Goal: find a crystal among 10 films with (010) faces with an electron affinity of 4.85 eV ± 0.07 eV. Each candidate gets its own r2SCAN run in VASP 6.6.1.

From earlier calculations, the band gap of each candidate is already known:

```
candidate         crystal structure    film  band gap (eV)
Pb5Se2S3(010)                  Immm  12.2 Å          1.564
Cd3SeS2(010)                   Imm2  12.6 Å          1.680
HfTiO4(010)                P2_12_12  10.1 Å          3.224
TaNbAsP(010)                   Imm2   3.4 Å          0.169
GaAlN2(010)                      Cm   6.3 Å          2.741
Mg5ZnO6(010)                   Cmmm   6.3 Å          2.866
ZnCdSe2(010)                 Pmc2_1  14.4 Å          1.724
LiCoF4(010)                  P2_1/c   4.8 Å          1.126
Al2In3As3P2(010)                 Cm   4.1 Å          2.142
ZnCdO2(010)                      Cm   8.5 Å          1.097
```

Earlier results for films with (010) faces show that those with a larger band gap mostly have a smaller electron affinity. That guides which candidate to try.

The first run is for GaAlN2(010): 3.32 eV.

The result is below the target, so the next candidate should have a smaller band gap. ZnCdSe2(010) has 1.724 eV and comes out at 4.12 eV.

The last two results, joined by a straight line, point to a band gap of about 0.796 eV. Among the candidates left, ZnCdO2(010) is nearest, with 1.097 eV, and gives 4.84 eV.

So this crystal is the one, and no further candidates need checking.